**Finding the strain along [001] under uniaxial stress at which SrSnO3 (I4/mcm) has the wanted mean nearest-neighbour distance**

At which strain along [001] under uniaxial stress does SrSnO3 (I4/mcm) reach a mean nearest-neighbour distance of 2.1921 Å, within 0.0006 Å? We settle this with PET-OMat-S calculations done in UPET. The setup allows runs at 0, +0.75, +1.5 and +2.25 % only, and nothing in between.

A first run at 0 % yields 2.1885 Å.

Our current value was too low. Physics helps here: stretching a crystal usually moves its atoms apart. That fixes the side of the next setting, +0.75 %, and the run there gave 2.1911 Å.

The last step went the right way but not far enough, so the next run is at +1.5 %, further on. It gives 2.1939 Å.

Settings +0.75 % and +1.5 % sit next to each other and their results enclose the target of 2.1921 Å. Neither is close enough to count. The nearer one is +0.75 %, which gave 2.1911 Å. Drawing a straight line between the two results, the target would be met at roughly +1.02 %.